Objective: find the strain along [0001] under uniaxial stress at which the density of Li4Mg2SnPb (R-3m) reaches 4.26 g/cm³, within 0.01 g/cm³. Method: PBE calculations in VASP. Runs are available only at the following settings: -3, -1.5, 0, +1.5 and +3 %.

Run 1 at +3 %: 4.24 g/cm³. Value so far: too low. Known behaviour: stretching a crystal usually lowers its density. Next setting: +1.5 %, result 4.29 g/cm³. The results for the adjacent settings +1.5 % and +3 % enclose 4.26 g/cm³, yet each lies outside the tolerance. The closest result belongs to +3 % and amounts to 4.24 g/cm³. Joining the two results by a straight line gives an estimate of about +2.4 % for the target.